The target was a mean nearest-neighbour distance of 2.4501 Å, within 0.0300 Å. The candidates were 10 crystals of space group P3m1. I calculated one at a time, with r2SCAN in the unnamed code. The table lists the mean atomic mass of each candidate. These values were known beforehand.

```
candidate   mean atomic mass (u)
CoNiAsP                    55.88
Pb3Te2Se                  159.30
Cd2TeS                     96.12
Mg4Si3SnN8                 25.77
Si5PbC6                    34.97
TaMoAsC                    90.96
YGa2N3                     45.06
ScGa5N6                    39.80
Hg6TeSe5                  143.83
La2Lu2Y2O9                 63.30
```

The choice follows a trend seen for crystals of space group P3m1: where the mean atomic mass is higher, the mean nearest-neighbour distance is mostly larger too.

First up was Cd2TeS. The result was 2.6220 Å. That is too high, so I picked a crystal with a lower mean atomic mass: La2Lu2Y2O9, at 63.30 u. It gave 2.3003 Å. From the last two results, a linear estimate suggests a mean atomic mass of about 78.58 u. So I ran TaMoAsC, whose mean atomic mass of 90.96 u is closest. That gave 2.3299 Å. I stopped the search after three runs. We were aiming at 2.4501 Å, and the crystal did not turn up. From the results and the search rule, its mean atomic mass should be between 90.96 u and 96.12 u. There is no untried candidate in that range. The nearest result was for TaMoAsC, at 2.3299 Å.